Choice of share of O replaced by S for a target volume per atom of WO3 (P6/mmm)

We search for the share of O replaced by S that brings the volume per atom of WO3 (P6/mmm) to 27.61 Å³, within 0.60 Å³, using r2SCAN calculations in VASP. The available settings are limited to 0, 33.3, 66.7, 77.8 and 100 %.

Starting at 0 %, the result is 15.07 Å³. With the value of the first run too low at the extreme setting, the search can proceed in one direction only. It continues with 33.3 %, giving 18.35 Å³. The step was too small. Going further, to 66.7 %, gives 22.74 Å³.

The direction was right, the step too short. A run further on, at 77.8 %, gives 24.66 Å³. A straight line through the two latest results meets the target near 95 %, so 100 % is run next. It gives 27.57 Å³. This lies within the tolerance, and the search is complete.